Matching a target volume per atom in AlGaB4N6 (Pm) through the biaxial strain in the (001) plane

Which biaxial strain in the (001) plane brings the volume per atom of AlGaB4N6 (Pm) to 7.36 Å³, give or take 0.02 Å³? The calculations below, done with PBEsol in VASP, settle it. Settings other than -3, -2, -1 and 0 % could not be run, so only those values are covered.

First try: 0 %, which gives 7.48 Å³. Here the physics helps: stretching a crystal usually gives it more volume. With the current value too high, the search moves to -2 %, giving 7.22 Å³.

Drawing a straight line through the last two points puts the target near -0.9 %. At -1 %, the closest setting available, the result is 7.35 Å³. With 7.35 Å³, the run at -1 % meets the target, and the search ends after three runs.